Among 11 crystals that contain gallium, one is sought whose minimum direct gap equals 2.1 eV, to within 0.1 eV. Candidates are calculated one after another with PBE+D3, using CP2K. The candidates and their known values of the mean atomic mass are presented in the following table.

| candidate | structure | mean atomic mass (u) |
|---|---|---|
| AlGaIn2S6 | P-6m2 | 51.9 |
| Al2GaBAs4 | Cm | 54.3 |
| NaGaH4O4 | P2/m | 16.1 |
| GaInS2 | P6_3mc | 62.2 |
| Ga4TeSe3 | P3m1 | 80.4 |
| GaInTeSe | P-6m2 | 97.8 |
| GaTe | P6_3/mmc | 98.7 |
| GaAlN2 | P4/mmm | 31.2 |
| AlGa3AsP3 | Cm | 50.5 |
| LuGaAsP | Pmm2 | 87.6 |
| GaN | rock salt | 41.9 |

The choice of candidates rests on earlier findings for crystals that contain gallium, according to which their mean atomic masses and minimum direct gaps mostly vary in opposite directions. The first calculation concerns GaTe and yields a minimum direct gap of 0.4 eV. The value lies below the target. The next candidate is therefore AlGa3AsP3, with a lower mean atomic mass of 50.5 u, and its calculation yields 1.3 eV. Since the value falls short of the target, the search turns to a crystal with a lower mean atomic mass, namely GaAlN2 (31.2 u). The result is 2.1 eV. With this value the search is complete, as this crystal meets the requirement.